The task is to find, among 12 crystals of space group Pm, one whose maximum zone-centre phonon frequency without LO shift is 244 cm⁻¹ to within 30 cm⁻¹. Each candidate is calculated separately with MACE-MPA-0+D3(BJ) in MACE. Earlier calculations give the bulk modulus of each candidate, as listed in the table below.

| candidate | bulk modulus (GPa) |
|---|---|
| MgZn2CdS4 | 68.90 |
| MgZn2CdSe4 | 53.50 |
| Hf3Si3N8 | 144.82 |
| Zn3BeCd4S8 | 66.37 |
| Sc3SbTe4Se2 | 26.54 |
| MgZn2CdTe4 | 45.23 |
| LiScNbAlO6 | 100.04 |
| Bi2Sb2Te5S | 32.93 |
| Ta3SbO10 | 193.27 |
| AlIn7As2P6 | 71.42 |
| Al2GaBSb4 | 67.79 |
| BiSb3Te6 | 37.57 |

Among crystals of space group Pm, a higher bulk modulus mostly goes with a higher maximum zone-centre phonon frequency without LO shift, according to earlier results. We use this to choose the next candidate.

Our first choice is LiScNbAlO6, and its maximum zone-centre phonon frequency without LO shift is 876 cm⁻¹. To bring the value down, we pick a crystal whose bulk modulus is lower: Sc3SbTe4Se2, at 26.54 GPa. The result is 236 cm⁻¹. No further crystals need to be checked, since this one is within the tolerance of the target.